### Among films with (100) faces, one with the right ionisation energy

To find which of 13 films with (100) faces reaches an ionisation energy of 6.4 eV, to within 0.1 eV, the candidates go through WC calculations in SIESTA 5.4.2 one at a time. All geometries had first been relaxed with PBEsol, a different method from the one used here.

The following table lists the band gap of the candidates, known from earlier calculations.

```
candidate        crystal structure                    film  band gap (eV)
MgZn2O3(100)                Cmc2_1                  14.6 Å           1.85
HfO2(100)                   Pca2_1                  10.4 Å           4.06
MgSiO3(100)                   C2/m                   5.2 Å           2.83
AgAuS(100)                    Cmcm                   6.7 Å           1.07
AlInO3(100)                   C2/m                  18.9 Å           2.44
Y2O3(100)                        –  11 Å, O at the surface           3.65
SnPb2TeSe2(100)               Immm                   4.3 Å           0.64
GaPO4(100)                     I-4                   7.4 Å           3.19
BiSbSe3(100)                  Pnma                  17.4 Å           0.97
PdSeS(100)                  Pca2_1                   5.8 Å           0.72
Hg5SeS4(100)                 I-4m2                   4.2 Å           1.53
Al5As3P2(100)                I-4m2                   7.9 Å           1.11
Si5C(100)                     Imm2                   3.5 Å           0.84
```

Within films with (100) faces, earlier results link a larger band gap to a higher ionisation energy in most cases. That link steers the choice.

The search starts with HfO2(100), whose ionisation energy turns out to be 7.1 eV. The result lies above the target. We move to a crystal with a smaller band gap, GaPO4(100) (3.19 eV), and get 8.5 eV. Against the rule of thumb, GaPO4(100) takes us further from the target. The band gap is evidently not the only thing that counts, and the search continues. Since the result is too high, the search turns to BiSbSe3(100), whose band gap is smaller at 0.97 eV. Its result is 5.3 eV. If the last two results are joined by a straight line, the target falls at a band gap of roughly 1.73 eV. Of the remaining crystals, MgZn2O3(100) (1.85 eV) is nearest, and it yields 6.4 eV. The value lies within the tolerance, which makes this crystal the answer to the search.